# Setting the minimum direct gap of HfTiSi2O8 (I-4m2) by adjusting the biaxial strain in the (001) plane

The task is to find the biaxial strain in the (001) plane at which HfTiSi2O8 (I-4m2) has a minimum direct gap of 2.884 eV, to within 0.020 eV. The minimum direct gap is calculated with PBE in GPAW 26.7.0. Keep in mind that the crystal can be computed at -2.4, -1.2, 0, +1.2 and +2.4 % only.

At +2.4 %, the first calculation gives 2.440 eV. Next comes 0 %, which gives 2.639 eV. It is chosen because the first run, made at the extreme setting, gave a value that was too low, so only settings on the opposite side are left to try. From a straight line through the two latest points, the target should be near -3.0 %. At -2.4 %, the nearest possible setting, we get 2.875 eV. This is within the tolerance of the target, so the search ends here.